The task is to find, among 12 crystals of three elements, one whose effective electron mass is 0.17 mₑ within 0.01 mₑ. The effective electron mass comes from PBEsol calculations in VASP, run for one candidate at a time. Earlier calculations already provide the band gap of all candidates:

```
candidate        band gap (eV)
HfSnO4 (I4_1md)          2.234
Ga4N3F3 (Cm)             0.560
MgAl2C2 (P-3m1)          1.654
SnSiO4 (Pmmm)            1.714
Na2CdSe2 (Ibam)          1.264
AlIn3O6 (R-3)            1.674
Cs4PdPt (R-3m)           0.771
AlIn2As3 (Cm)            0.298
Sr2SnS4 (Ama2)           2.467
MgZnF4 (I4_1md)          4.545
Rb4ClF3 (Pm-3m)          5.125
Li3BiO4 (I-42m)          1.393
```

Earlier results for crystals of three elements show that those with a larger band gap mostly have a larger effective electron mass. That guides the choice of the next candidate. I started with AlIn2As3 and got an effective electron mass of 0.03 mₑ. Too low. The next candidate is MgAl2C2, whose band gap is larger at 1.654 eV, and it gives 0.36 mₑ. Linearly, the last two results point to a band gap near 0.873 eV. The next candidate is Cs4PdPt, whose band gap of 0.771 eV is nearest, and it gives 0.52 mₑ. The result for Cs4PdPt moved away from the target, against the rule of thumb, so the band gap is not all that matters here. The search goes on. To bring the value down, the next candidate has a smaller band gap: Ga4N3F3 (0.560 eV). The result is 0.17 mₑ. That matches the target within the tolerance, so the search stops with this crystal.